Target: lattice parameter a of Co3MoSi3Ge (R3) equal to 6.4503 Å (tolerance 0.0040 Å). Varied: pressure. Method: PET-OMat-S, UPET 0.3.1. The permitted settings are 0, 2, 4 and 6 GPa. No other values can be requested.

The search starts at 0 GPa, which gives 6.4976 Å. Value so far: too high. Physically, pressure usually shortens the lattice parameters. The search therefore moves to 4 GPa, with the result 6.4475 Å. This value meets the target within the tolerance, and the search is finished after two runs. Interpolating between the calculated points gives about 3.78 GPa for exactly 6.4503 Å.